The target is a Debye temperature of 405.79 K within 10.00 K. Candidates are 9 crystals that contain calcium, calculated successively with PBEsol in the unnamed code. Known values of mean atomic mass for all candidates are given below.

| candidate | mean atomic mass (u) |
|---|---|
| Ca3BPO3 (P6_3/mmc) | 26.3 |
| Ca2GeO4 (P2_1/c) | 31.0 |
| Ba2SrCaCu4Bi4 (C2/m) | 124.4 |
| CaBr2 (Pnnm) | 66.6 |
| CaMgBiF (P4/nmm) | 73.1 |
| CaInAsO (P6_3mc) | 61.5 |
| Ca3LiMgB3N6 (R-3m) | 19.1 |
| SrCaH4 (Pmn2_1) | 22.0 |
| Ca2Ir2O5 (Pbam) | 60.5 |

Earlier results show that crystals that contain calcium with a higher mean atomic mass mostly have a lower Debye temperature. The selection follows this trend. First, CaInAsO is calculated: 299.34 K. The result falls short of the target. Next is Ca2GeO4, with a lower mean atomic mass of 31.0 u, which yields 425.17 K. The result exceeds the target. Next is Ca2Ir2O5, with a higher mean atomic mass of 60.5 u, which yields 405.73 K. This crystal meets the target of 405.79 K, ending the search after three runs.